The aim is the share of Pd replaced by Ru at which Pd (fcc) has a longitudinal speed of sound of 4.56 km/s, to within 0.10 km/s. Calculations use PET-OMAD-S in UPET. The choice is limited to 0, 25, 50, 75 and 100 %, since calculations are possible at these settings and at no others.

The search begins at 75 %, with a result of 6.42 km/s.

Since the result is too high and a single run says nothing about direction, 25 % is tried next. The result is 5.38 km/s.

Still short of the target in the right direction, the search continues at 0 %. It gives 4.53 km/s.

This is within the tolerance. The search is complete after three runs.

Between the runs, interpolation puts exactly 4.56 km/s at about 0.9 %.